# Searching among films that contain oxygen for a crystal with a set electron affinity

Goal: one of 12 films that contain oxygen with an electron affinity of 6.2 eV, within 0.1 eV. Candidates are calculated singly with PBE in SIESTA 5.4.2. The crystal structures used here had been relaxed beforehand with PBEsol.

Earlier calculations provide the band gap for all candidates, as follows.

```
candidate       crystal structure    film  band gap (eV)
YTaO4(010)                   P2/c  16.3 Å          4.090
Na2PbO2(010)           P2_12_12_1  13.5 Å          2.236
Zn3CdO4(010)                   Cm   6.6 Å          1.330
ZrO2(001)                P4_2/mnm   6.5 Å          3.946
VCrO4(110)                   Cmcm   4.6 Å          0.417
MgTaNbO6(100)             P-42_1m   9.5 Å          2.784
Al4GeO8(001)                 C2/m   7.6 Å          1.786
CdSnO3(0001)                  R-3  15.0 Å          1.457
Mg2ZnO3(10-10)              P-3m1   5.2 Å          1.418
KLaHf2O6(100)               I-42m  11.4 Å          3.826
Al2SiGeO7(010)                 Cm  11.8 Å          2.825
Ga2O3(0001)                  R-3c   6.7 Å          3.179
```

The choice follows what earlier results show for films that contain oxygen, namely that the electron affinity tends to fall as the band gap rises.

For ZrO2(001), the first candidate, the electron affinity comes out as 2.3 eV. That is too low, so I take a crystal with a smaller band gap next: VCrO4(110), whose band gap is 0.417 eV. It gives 6.2 eV. This is the crystal I was looking for, so the search ends here.